# Finding the biaxial strain in the (11-20) plane that gives AlN (wurtzite) the wanted minimum direct gap

The aim is to locate the biaxial strain in the (11-20) plane for which AlN (wurtzite) has a minimum direct gap of 4.221 eV, accurate to 0.006 eV, and Elk calculations at the PBE level serve this purpose. Only the settings -4.5, -3, -1.5 and 0 % are accessible to the calculations, which restricts the comparison to these points.

The search begins at -1.5 %, where the result is 4.157 eV. The result falls short of the target, but one run alone does not reveal which way to move, so a further calculation at 0 % follows and gives 4.054 eV. A linear estimate based on the two latest runs gives roughly -2.4 %, and the calculation at the closest available setting, -3 %, returns 4.218 eV. As this result falls within the tolerance around the target of 4.221 eV, the search stopped at this point.

Taken together, these calculations are summarized below in the order in which they were made.

```
strain (%)  minimum direct gap (eV)
-1.5                          4.157
0                             4.054
-3                            4.218
```